Tuning the change in volume per atom of YAgO2 (P6_3/mmc) by varying the pressure

This section finds the pressure that gives YAgO2 (P6_3/mmc) a change in volume per atom of -7.651 %, within 0.600 %. All runs used CHGNet 0.3.0 as implemented in the chgnet package. Only 4, 8, 12 and 16 GPa are available as settings for the runs.

At 12 GPa, the result is -9.666 %. The value is too low, and one run does not show which way to go. A run at 16 GPa gives -12.122 %. From a straight line through the last two results, the target lies at about 8.7 GPa. At 8 GPa, the closest setting, the value is -6.547 %. Neither 8 GPa nor 12 GPa gives a result within the tolerance, although the two settings are neighbours and the target of -7.651 % lies between their results. The best result is -6.547 %, for 8 GPa. A straight line through both results reaches the target at roughly 9.4 GPa.